Matching a desired formation energy within crystals of 5 elements

This search goes through 10 crystals of 5 elements to find a formation energy of -3.58 eV/atom within 0.10 eV/atom. The calculations use r2SCAN in VASP, one candidate at a time.

Earlier calculations provide the mean nearest-neighbour distance for every candidate. The following table collects these values.

```json
[
  {"candidate": "Mg2Cd2TeSeS2", "structure": "Amm2", "mean nearest-neighbour distance (Å)": 2.5433},
  {"candidate": "BaSrHfSnO6", "structure": "P2/m", "mean nearest-neighbour distance (Å)": 2.2132},
  {"candidate": "Al2GaIn5Sb2P6", "structure": "Pm", "mean nearest-neighbour distance (Å)": 2.5026},
  {"candidate": "La2Sc8AlInN12", "structure": "C2/m", "mean nearest-neighbour distance (Å)": 2.1812},
  {"candidate": "BaCaScTaO6", "structure": "F-43m", "mean nearest-neighbour distance (Å)": 2.1736},
  {"candidate": "BaSrZrTiO6", "structure": "Pm", "mean nearest-neighbour distance (Å)": 2.1230},
  {"candidate": "MgZn3Si2Ge2N8", "structure": "P1", "mean nearest-neighbour distance (Å)": 1.8432},
  {"candidate": "CeCu2BiSe2O2", "structure": "P4mm", "mean nearest-neighbour distance (Å)": 2.4066},
  {"candidate": "Hg2GeSnAsP3", "structure": "P1", "mean nearest-neighbour distance (Å)": 2.4330},
  {"candidate": "Zn2CdHgTe2Se2", "structure": "Cmm2", "mean nearest-neighbour distance (Å)": 2.5848}
]
```

We rely on a trend found in earlier results for crystals of 5 elements. A larger mean nearest-neighbour distance there mostly comes with a higher formation energy. This trend informs which candidate to try.

For Zn2CdHgTe2Se2, the first candidate, the formation energy is -0.54 eV/atom. Too high a result calls for a smaller mean nearest-neighbour distance. The candidate BaSrZrTiO6, at 2.1230 Å, gives -3.54 eV/atom. This crystal is the one that was sought. Its value matches the target of -3.58 eV/atom within the tolerance.